## Setting the density of V3Sn (Pm-3n) by share of V replaced by Nb

At what share of V replaced by Nb does the density of V3Sn (Pm-3n) reach 8.29 g/cm³, within 0.07 g/cm³? Calculations with PBE in Quantum ESPRESSO answer this. Runs are possible only at 0, 16.7, 66.7, 83.3 and 100 %.

The first setting tried is 100 %. It yields 8.78 g/cm³.

The result is too high, and the first run sat at the edge of the range. So only one direction is left. Running 66.7 % gives 8.33 g/cm³.

The target is met at 66.7 %, with 8.33 g/cm³. That took two runs in total.